# Finding a crystal with a set minimum direct gap among crystals of four elements

Runs with vdW-DF-cx in Quantum ESPRESSO are used to find a crystal with a minimum direct gap of 1.179 eV, within 0.100 eV. There are 14 crystals of four elements to choose from, and they are calculated one at a time. The crystal structures had been relaxed with PBEsol before these calculations. The candidates and their known mean atomic mass are listed below.

| candidate | structure | mean atomic mass (u) |
|---|---|---|
| CsGeI2F | P4/mmm | 95.67 |
| YSc2AlN4 | Cm | 32.73 |
| ScGa2InN4 | P-42m | 44.41 |
| MgTiBi2S6 | R3 | 68.25 |
| GaCu2BS4 | I-4 | 41.98 |
| Li2TaNbO6 | R3 | 38.37 |
| K2LaScTe4 | C2/m | 96.56 |
| MgTiSb2S6 | R3 | 50.81 |
| SrCa2Ti3O9 | Amm2 | 30.36 |
| K2LaLuTe4 | C2/m | 112.81 |
| Al3Ga3In2N8 | Pm | 39.49 |
| AlIn3SbP3 | Pmm2 | 73.27 |
| Al2InSbAs2 | Imm2 | 73.40 |
| K2CaC2O6 | R-3m | 21.66 |

Within crystals of four elements, the minimum direct gap is mostly smaller where the mean atomic mass is higher. This rule from earlier results directs the search.

The search starts with K2CaC2O6. The result is 4.548 eV.

This is above the target. The next crystal is K2LaScTe4, whose mean atomic mass of 96.56 u is higher. It gives 1.216 eV.

The tolerance is met. The search ends after two runs.